Search over strain along [11-20] under uniaxial stress for a target transverse strain in NiCu9 (P-6m2)

Calculations with PBEsol in VASP serve to locate the strain along [11-20] under uniaxial stress at which NiCu9 (P-6m2) reaches a transverse strain of -0.61 %, within 0.06 %. Only the settings -2, -1, +1 and +2 % were available for the runs.

A first run is made at -2 % and gives 0.58 %.

It is known that a crystal that is stretched in one direction usually shrinks across it. With the current value too high, this points to +1 %, and the result there is -0.29 %.

A straight line through the last two runs reaches the target at about +2.1 %. The nearest available setting is +2 %, which gives -0.61 %.

This is within the tolerance, and the search ends after three runs.

Below, the runs are collected in the order in which they were performed.

```
strain (%)  transverse strain (%)
-2                           0.58
1                           -0.29
2                           -0.61
```